### Tuning the effective hole mass of NbIBrO (single layer) by biaxial strain in its plane

Using PBEsol in CP2K 2026.2, we looked for the biaxial strain in its plane at which the effective hole mass of NbIBrO (single layer) comes to 2.902 mₑ, allowing a deviation of 0.200 mₑ. Calculations are available only at -0.75, 0, +0.75 and +1.5 %, so the answer is limited to these settings.

We started at +1.5 %, which gives 2.337 mₑ. With the first run at an extreme setting giving too low a value, there was only one way to go, and +0.75 % was run next, giving 2.965 mₑ. This lies within the tolerance around the target of 2.902 mₑ, so the search ends after two runs.